The question is at which biaxial strain in the (0001) plane the volume per atom of Sc2Te2Se (P-6m2) reaches 31.70 Å³, within 0.10 Å³. This can be answered with calculations using PBE in ABINIT 10.8.3. Of all the settings one might want, only -2, -1, 0, +1 and +2 % can actually be computed.

Starting at +1 %, the calculation gives 31.44 Å³. The value so far is too low. Since stretching a crystal usually gives it more volume, the next setting to try is +2 %, which gives 32.00 Å³. The search ends without a match. Settings +1 % and +2 % are neighbours, and their results bracket 31.70 Å³, yet both fall outside the tolerance. Of the two, +1 % comes closest at 31.44 Å³. Interpolating linearly between them puts the target at roughly +1.5 %.